Among 16 films with (110) faces, the workflow seeks one with an ionisation energy within 0.10 eV of 4.55 eV, calculating the ionisation energy with PBEsol in VASP for one candidate at a time. The following band gaps come from earlier calculations on the candidates.

\begin{tabular}{lrrr}
\hline
candidate & crystal structure & film & band gap (eV) \\
\hline
CuI(110) & zinc blende & 10.6 Å & 1.6 \\
GaAlN2(110) & – & 8 Å, Al at the surface & 1.0 \\
Cd5S3O2(110) & – & 10 Å, O at the surface & 0.7 \\
SrSe(110) & rock salt & 15.4 Å & 1.7 \\
CaV2O6(110) & C2/m & 6.8 Å & 2.9 \\
Pb5TeS4(110) & I4/m & 20.1 Å & 0.6 \\
SrF2(110) & fluorite & 10.2 Å & 5.6 \\
AlAs(110) & zinc blende & 16.1 Å & 0.9 \\
Sn4Pb2Te3Se3(110) & P2/m & 11.3 Å & 0.2 \\
Mg2ZnCdO4(110) & P4mm & 4.4 Å & 1.5 \\
AlAgS2(110) & I-42d & 6.0 Å & 1.8 \\
ZnBe3O4(110) & Amm2 & 3.9 Å & 3.5 \\
LaSb(110) & rock salt & 4.6 Å & 0.8 \\
Mg2SeS(110) & P4/mmm & 8.0 Å & 2.3 \\
Cd2Ge2As3P(110) & – & 8 Å, P at the surface & 0.6 \\
AlN(110) & rock salt & 21.5 Å & 1.2 \\
\hline
\end{tabular}

For films with (110) faces, the ionisation energy is mostly higher where the band gap is larger, according to earlier results. The next candidate is chosen on this basis. AlAs(110) comes first and gives 5.35 eV. Since the value is too high, the next candidate is Sn4Pb2Te3Se3(110), whose band gap is smaller (0.2 eV). Result: 4.56 eV. This crystal is the match, found after two runs.